Target: a transverse speed of sound of 2.4 km/s, within 0.1 km/s, among 13 crystals of two elements. Candidates are run one by one with CHGNet 0.3.0 in the chgnet package.

For each candidate, the volume per atom from earlier calculations is as follows.

| candidate | volume per atom (Å³) |
|---|---|
| NbSi2 (P6_222) | 14.8 |
| GaAs (NiAs type) | 20.3 |
| LaBi (rock salt) | 36.4 |
| CoGe (CsCl type) | 12.2 |
| GeC (rock salt) | 10.3 |
| GdIn3 (Cu3Au type) | 25.5 |
| GaAs (wurtzite) | 24.0 |
| MgSe (rock salt) | 20.8 |
| Mg2Sn (antifluorite) | 26.4 |
| NbCo3 (Cu3Au type) | 12.2 |
| In2O3 (R-3c) | 13.3 |
| HgS (zinc blende) | 27.0 |
| Rb2S (antifluorite) | 39.8 |

Guide for crystals of two elements, from earlier results: a larger volume per atom mostly comes with a lower transverse speed of sound. The first candidate is GdIn3. Its transverse speed of sound comes out at 0.9 km/s. Too low. Next comes GeC, with a smaller volume per atom of 10.3 Å³, giving 3.7 km/s. On a straight line through the last two points, the target lies near a volume per atom of 17.4 Å³. NbSi2 (14.8 Å³) is nearest and yields 2.2 km/s. A linear estimate gives a volume per atom of about 14.2 Å³. The closest remaining candidate is In2O3, at 13.3 Å³, with 2.4 km/s. This crystal is the one looked for, found after four runs.